Using VASP and PBE, we sought the strain along [0001] under uniaxial stress at which the transverse strain of TaNbC (P3m1) comes to −0.342 %, with a tolerance of 0.070 %. We can run at -3, -1.5, +1.5 and +3 % and at no other setting.

Starting at −1.5 %, we obtain 0.340 %. +3 % is run next, because the value is too high and a crystal that is stretched in one direction usually shrinks across it. It gives −0.610 %. A straight line through the last two runs reaches the target near +1.7 %. The nearest available setting, +1.5 %, gives −0.320 %. That is within tolerance, so no further run is needed. The search took three runs.